Finding the biaxial strain in the (100) plane that gives TiCu (P4/nmm) a target Fermi velocity

The task was to determine at which biaxial strain in the (100) plane TiCu (P4/nmm) has a Fermi velocity of 4.83 ×10⁵ m/s to within 0.02 ×10⁵ m/s. I answered it with HSE06 runs in the unnamed plane-wave code. I can only run calculations at the following settings: -2.4, -1.2, 0, +1.2 and +2.4 %.

At −2.4 %, the first result was 5.00 ×10⁵ m/s. I started at the end of the available range and got a value that was too high. That leaves only the settings on one side, and I continued with 0 %, which gave 4.82 ×10⁵ m/s.

The result lies within the tolerance of the target, so no further runs are needed. The exact target of 4.83 ×10⁵ m/s corresponds to roughly −0.13 %, interpolated between the runs.